This section looks for the number of layers at which the minimum direct gap of MoSe2 (R3m) comes to 1.557 eV (to within 0.010 eV). The calculations use PBE+D3(BJ) in VASP. The choice of settings is limited to 1, 2, 3 and 5 layers, and no further values can be calculated.

A first calculation at 5 layers yields 1.262 eV.
With the first run already at an end of the range and its value too low, there was just one direction left to go. Moving that way to 3 layers gave 1.409 eV.
We are closer but not yet there. A run further on, at 1 layer, yields 1.556 eV.
The value lies inside the tolerance, so the search finishes with three runs.